**Finding the biaxial strain in the (0001) plane that gives AlN (wurtzite) a chosen density**

This search asks which biaxial strain in the (0001) plane gives AlN (wurtzite) a density of 3.289 g/cm³, with a tolerance of 0.004 g/cm³. The answer comes from a series of calculations with MEAM in LAMMPS 22 Jul 2025. Only -2.4, -1.6, -0.8 and 0 % are available as settings for the runs, and any answer must be chosen from among them.

Our first calculation, at 0 %, yields 3.260 g/cm³. Because the current value is too low, we need to push it the other way. Here a basic physical fact helps: stretching a crystal usually lowers its density. Following it, we choose -0.8 % and obtain 3.287 g/cm³. This is close enough to 3.289 g/cm³ to count as a match, so no further runs are needed. In total we made two runs.